# Pressure as a control on the maximum zone-centre phonon frequency without LO shift of Cs2TiCl6 (Fm-3m)

Which pressure gives Cs2TiCl6 (Fm-3m) a maximum zone-centre phonon frequency without LO shift of 338 cm⁻¹, within 1 cm⁻¹, is the question here, and calculations with PBEsol in VASP settle it. Only the settings 0, 1.5, 3, 4.5 and 6 GPa enter the calculations, so the answer must come from among them.

The search starts at 4.5 GPa, where the result is 344 cm⁻¹.

This is too high, and a single run does not show which way to go, so a second run follows at 6 GPa. It gives 350 cm⁻¹.

A straight line through the last two runs reaches the target at about 3.0 GPa. The nearest available setting is 3 GPa, and it gives 338 cm⁻¹.

This is within the tolerance of the target value, so the search ends.

The table below lists every run described above, in the order in which it was made.

| pressure (GPa) | max. phonon at Γ, no LO shift (cm⁻¹) |
|---|---|
| 4.5 | 344 |
| 6 | 350 |
| 3 | 338 |